# Screening crystals of space group P-3m1 for a target static permittivity

The aim of this search is to find which of 13 crystals of space group P-3m1 has a static permittivity of 6, within 1. The static permittivity is calculated for one candidate at a time with PBE in Quantum ESPRESSO 7.5. Earlier calculations give the following values of the minimum direct gap for the candidates.

```
candidate  minimum direct gap (eV)
SrMg2N2                      1.728
Sr2H3I                       2.720
ScAlInN3                     1.481
KNaCl2                       4.909
MgBe2P2                      2.753
CsKI2                        3.773
Cs3BrCl2                     4.737
Y2SeO2                       2.479
CsNaI2                       3.543
CaMg2As2                     1.535
Rb3BrCl2                     4.548
Li2ZrN2                      2.385
Na3I2Br                      3.364
```

For crystals of space group P-3m1, a larger minimum direct gap has mostly been accompanied by a lower static permittivity in earlier results. This relation is used to direct the search. The first candidate is Y2SeO2, whose static permittivity comes out as 15. The result lies above the target. Accordingly, CsNaI2 was selected, whose minimum direct gap of 3.543 eV is larger. Its calculation yielded 8. A straight line through the last two results places the target at a minimum direct gap of about 3.847 eV. Of the remaining candidates, CsKI2 comes nearest, at 3.773 eV, and it gave 6. The result matches the target of 6, so this is the crystal that was looked for.